**The Debye temperature of crystals of space group Pa-3: a targeted screening**

Among 12 crystals of space group Pa-3, we seek one whose Debye temperature equals 1088.9 K within 20.0 K, evaluating the candidates one after another with PET-OMat-S+D3(BJ) in UPET 0.3.1. Values of the mean nearest-neighbour distance from earlier calculations are available for all candidates and appear in the table that follows.

\begin{tabular}{lr}
\hline
candidate & mean nearest-neighbour distance (Å) \\
\hline
LuHO2 & 1.47 \\
InHO2 & 1.46 \\
GaAs & 2.44 \\
ScHO2 & 1.45 \\
SnO2 & 2.10 \\
MgTe2 & 2.82 \\
AlHO2 & 1.38 \\
SrTe2 & 2.96 \\
BeTe2 & 2.66 \\
CaTe2 & 2.91 \\
AlAs & 2.43 \\
InAs & 2.64 \\
\hline
\end{tabular}

Since earlier results for crystals of space group Pa-3 show a larger mean nearest-neighbour distance mostly accompanying a lower Debye temperature, the search among them relied on this tendency. The search starts with InAs, for which the Debye temperature is 227.2 K. The value falls short of the target, so the next candidate has a smaller mean nearest-neighbour distance. This is AlHO2, with 1.38 Å, and it gives 1097.2 K. The search thus ends with this crystal as the one that was sought.